# A crystal with the wanted change in volume per atom among boron-doped crystals that contain carbon

Among 14 boron-doped crystals that contain carbon, I look for one with a change in volume per atom of 0.797 %, within 0.100 %, calculating one candidate at a time with PBE in the unnamed plane-wave code.

The distance to the site's neighbours of each candidate is known from earlier calculations and appears in the table below.

| candidate | crystal structure | defect | mean distance to neighbours (Å) |
|---|---|---|---|
| Na2CO3 | C2/m | B-doped, cell of 48 atoms | 1.368 |
| Zr2NbMoC4 | C2/m | B-doped, cell of 32 atoms | 2.309 |
| GeSn2C | Cm | B-doped, cell of 36 atoms | 1.562 |
| SnC | P6_3mc | B-doped, cell of 36 atoms | 2.228 |
| Ge3C5 | P-43m | B-doped, cell of 64 atoms | 1.745 |
| Si2GeSnC2 | P3m1 | B-doped, cell of 36 atoms | 1.957 |
| HfWCN | P3m1 | B-doped, cell of 36 atoms | 2.279 |
| Si3GeSn2C4 | P3m1 | B-doped, cell of 40 atoms | 2.115 |
| Si3Ge2C | Cm | B-doped, cell of 36 atoms | 1.673 |
| Nb4PC2S | P-6m2 | B-doped, +2.4% biaxial strain in the (0001) plane, cell of 32 atoms | 2.289 |
| Zr4HfC2N3 | R3m | B-doped, cell of 30 atoms | 2.336 |
| TaSi5C6 | P3m1 | B-doped, cell of 48 atoms | 1.941 |
| Zr3CN2 | C2/m | B-doped, cell of 24 atoms | 2.336 |
| NbMo2CN2 | P3m1 | B-doped, cell of 24 atoms | 2.236 |

Earlier results for boron-doped crystals that contain carbon show that those with a larger distance to the site's neighbours mostly have a larger change in volume per atom, and I use that to guide the choice.

The first candidate is B-doped Ge3C5, with a change in volume per atom of −1.647 %. That is too low, so I take a crystal with a larger distance to the site's neighbours next: B-doped HfWCN, whose distance to the site's neighbours is 2.279 Å. It gives 0.604 %. Too low, so I move to a larger distance to the site's neighbours. B-doped Zr4HfC2N3 has 2.336 Å and comes out at 0.760 %. This lies within the tolerance, so the search ends with this crystal after three runs.